# Target mean nearest-neighbour distance of Li2Fe3TeO8 (P6_3mc): scan in pressure

For Li2Fe3TeO8 (P6_3mc), the pressure is varied until the mean nearest-neighbour distance is within 0.002 Å of 1.969 Å. All runs use SevenNet-0 in SevenNet 0.13.0. The permitted settings are 0, 1.5, 3 and 4.5 GPa. No other values can be requested.

The search starts at 0 GPa, which gives 1.985 Å. 1.5 GPa is chosen next. The value so far is too high, and pressure usually brings the atoms closer together. The run with 1.5 GPa gives 1.969 Å. With 1.969 Å at 1.5 GPa, the target of 1.969 Å is met after two runs.